## Finding the biaxial strain in the (0001) plane that gives Ti8C5 (R-3m) a prescribed volume per atom

At what biaxial strain in the (0001) plane does the volume per atom of Ti8C5 (R-3m) come to 12.26 Å³? A result within 0.02 Å³ is accepted, and each run is made with MACE-MPA-0 in MACE. Calculations can be carried out at the following settings only: -2.25, -1.5, -0.75 and 0 %.

A starting value of 12.38 Å³ is obtained at 0 %.

It is known that stretching a crystal usually gives it more volume. With the current value too high, the setting is therefore moved to -1.5 %, and 12.13 Å³ is obtained.

If the last two points are joined by a straight line, the target is met at roughly -0.72 %. At -0.75 %, the nearest setting that can be used, the result is 12.26 Å³.

The target of 12.26 Å³ is thus met within the tolerance, and the search is complete after three runs.